My question here is which of 13 crystals of space group Pm that contain sulfur reaches a minimum direct gap of 0.93 eV, with a tolerance of 0.04 eV. I answered it by calculating candidates one after another with PBE+D3(BJ) in VASP.

From earlier calculations, the mean nearest-neighbour distance of each candidate is already known. I list these values in the following table.

| candidate | mean nearest-neighbour distance (Å) |
|---|---|
| WMoS4 | 2.401 |
| Li2H2SO | 1.415 |
| WMo3Se4S4 | 2.442 |
| Mo4TeSeS6 | 2.438 |
| Al8Te2Se5S | 2.460 |
| WMo3S8 | 2.406 |
| ZrHfS6 | 2.335 |
| W3MoSe4S4 | 2.447 |
| Ga4Se3S | 2.423 |
| ZrTiS6 | 2.294 |
| Bi4Te3Se2S | 2.917 |
| Mo4Te3Se2S3 | 2.495 |
| ZrHfSe3S3 | 2.443 |

To choose among the candidates, I rely on a trend seen in earlier results for crystals of space group Pm that contain sulfur: where the mean nearest-neighbour distance is larger, the minimum direct gap is mostly smaller.

1. The first candidate is Mo4TeSeS6, with a minimum direct gap of 1.12 eV.
2. Too high. The next choice is therefore Al8Te2Se5S, with a larger mean nearest-neighbour distance of 2.460 Å. Its result is 0.99 eV.
3. Since the value exceeds the target, the next candidate should have a larger mean nearest-neighbour distance. I chose Mo4Te3Se2S3 (2.495 Å) and obtained 0.91 eV.

This is the crystal I was looking for, so the search ends here, after three runs.